Crystals that contain indium: screening for a given formation energy

Among 9 crystals that contain indium, I wanted one with a formation energy of −0.31 eV/atom, to within 0.06 eV/atom. The formation energy was calculated with LDA in SIESTA for one candidate at a time. I had the mean atomic mass for every candidate beforehand. Here it is:

<table>
<tr><th>candidate</th><th>mean atomic mass (u)</th></tr>
<tr><td>AlGaInAs3 (Imm2)</td><td>72.7</td></tr>
<tr><td>Al3In2As3P2 (R3m)</td><td>59.7</td></tr>
<tr><td>InAgS2 (R-3m)</td><td>71.7</td></tr>
<tr><td>Y2AlInN4 (P3m1)</td><td>47.0</td></tr>
<tr><td>Al2InN3 (C2/m)</td><td>35.1</td></tr>
<tr><td>In2Au2PdSb (P-4m2)</td><td>142.0</td></tr>
<tr><td>InCu5 (Pmm2)</td><td>72.1</td></tr>
<tr><td>Mg2Zn4GaIn3O12 (Pm)</td><td>41.7</td></tr>
<tr><td>Li5InTeN2 (P4/mmm)</td><td>33.9</td></tr>
</table>

The choice follows a trend seen earlier among crystals that contain indium, where a higher mean atomic mass mostly goes with a higher formation energy. For InAgS2, the first one I calculated, the formation energy is −0.56 eV/atom. Too low. I moved to AlGaInAs3, whose mean atomic mass is higher at 72.7 u, and got −0.34 eV/atom. This is the crystal I was looking for, so the search ends here.